We seek, among 14 films with (11-20) faces, one whose electron affinity is 3.336 eV within 0.100 eV, calculating the electron affinity of one candidate at a time with PBE0@PBE in GPAW 26.7.0. Structures: relaxed with PBE before these calculations.

Band gap of the candidates, from earlier calculations:

\begin{tabular}{lrrr}
\hline
candidate & crystal structure & film & band gap (eV) \\
\hline
AlBN2(11-20) & P3m1 & 7.1 Å & 4.02 \\
AgBiS2(11-20) & R-3m & 8.1 Å & 2.35 \\
CdHgS2(11-20) & R3m & 10.5 Å & 2.42 \\
CsMgHCl2(11-20) & – & 7 Å, H at the surface & 5.89 \\
Al3As2P(11-20) & P3m1 & 8.0 Å & 2.56 \\
SiSnC2(11-20) & P6\_3mc & 8.4 Å & 1.37 \\
LiBC(11-20) & P6\_3/mmc & 8.2 Å & 2.42 \\
LaLuO3(11-20) & P3m1 & 7.5 Å & 5.08 \\
SnPbTeS(11-20) & R3m & 4.4 Å & 2.42 \\
Al2GaAsP2(11-20) & P3m1 & 3.9 Å & 3.47 \\
AlGaO3(11-20) & R-3 & 4.9 Å & 4.42 \\
MgSiN2(11-20) & P3m1 & 7.8 Å & 3.71 \\
Li2NbBiO6(11-20) & R-3 & 7.9 Å & 3.09 \\
Si5Ge(11-20) & P3m1 & 5.9 Å, H-capped & 2.82 \\
\hline
\end{tabular}

The choice is guided by earlier results for films with (11-20) faces, in which those with a larger band gap mostly have a smaller electron affinity.

For LaLuO3(11-20), the first candidate, the electron affinity is 0.810 eV. Too low. Next candidate, smaller in band gap: Si5Ge(11-20) (2.82 eV), with 2.753 eV. A straight line through the last two results puts the target at a band gap of about 2.14 eV. Nearest among those left: AgBiS2(11-20) (2.35 eV), which gives 3.324 eV. The result matches the target 3.336 eV, so this is the crystal looked for. The search stops after three runs.